## Tuning the volume per atom of GaAlP2 (P3m1) by pressure

The aim is to find the pressure at which the volume per atom of GaAlP2 (P3m1) reaches 19.8 Å³, within 0.1 Å³. This is determined from PBEsol calculations in VASP. Results can be obtained for 0, 2, 4, 6 and 8 GPa, and for no setting in between or beyond.

Starting at 0 GPa, the result is 20.3 Å³. So far the result is too high. It is known that pressure lowers the volume per atom. This points to 4 GPa as the next setting, and it gives 19.4 Å³. The linear estimate from the last two runs is about 2.2 GPa. The closest setting that can be run is 2 GPa, and it gives 19.8 Å³. This is within the tolerance, and the search ends here.

The following table gives every run described above, in chronological order.

| pressure (GPa) | volume per atom (Å³) |
|---|---|
| 0 | 20.3 |
| 4 | 19.4 |
| 2 | 19.8 |